**Locating the strain along [0001] under uniaxial stress that yields a desired birefringence for Cd2SiGeO6 (R3)**

This section locates the strain along [0001] under uniaxial stress at which the calculated birefringence of Cd2SiGeO6 (R3) equals 0.071, within 0.002. All runs use r2SCAN in the unnamed code. Runs can be carried out only at 0, +0.8, +1.6 and +2.4 %, with no intermediate settings.

The first run, at 0 %, gives 0.048. The opening run at the edge of the range produced a value that is too low. With one side excluded, the search continues at +1.6 %, which yields 0.071. This lies within the tolerance, and the search ends after two runs.